The biaxial strain in the (0001) plane at which the density of states near the Fermi level of TiWSe3S (P3m1) reaches 0.311 states/eV per atom, within 0.005 states/eV per atom, is determined from calculations with PBE+D3(BJ) in GPAW. Runs are possible at -4.5, -3, -1.5 and 0 % only, and no other settings were considered.

The search is started at 0 %, which yields 0.200 states/eV per atom.

Since the value at the extreme setting used first was too low, the search was continued on the only remaining side, with -3 %. A value of 0.271 states/eV per atom was obtained.

The straight line through the two latest values crosses the target at roughly -4.7 %. Accordingly, -4.5 % is chosen as the nearest available setting, and 0.309 states/eV per atom is obtained.

With 0.309 states/eV per atom at -4.5 %, the target is met. In total, three runs were required.

All runs described above are listed in the following table in the order in which they were performed.

\begin{tabular}{lr}
\hline
strain (\%) & DOS within 0.2 eV of the Fermi level (states/eV per atom) \\
\hline
0 & 0.200 \\
-3 & 0.271 \\
-4.5 & 0.309 \\
\hline
\end{tabular}